# Finding the share of Nb replaced by V that gives Nb4N5 (I4/m) the wanted density of states near the Fermi level

I need the share of Nb replaced by V at which Nb4N5 (I4/m) has a density of states near the Fermi level of 0.51 states/eV per atom, with a tolerance of 0.01 states/eV per atom. To find it I ran PBEsol calculations in VASP at several settings. The settings open to me are 0, 25, 50, 75 and 100 %. Nothing in between can be run.

At 0 % the result is 0.24 states/eV per atom. I began at one end of the available settings. The value was too low, so the only settings left to try were on one side, and I continued with 25 %. It gave 0.36 states/eV per atom. The straight line through the last two results meets the target at about 56 %. At 50 %, the closest setting, the result is 0.44 states/eV per atom. From the last two runs, a linear estimate points to about 72 %, so I chose 75 % as the nearest available setting. It gives 0.51 states/eV per atom. This value is acceptable, and I stopped the search.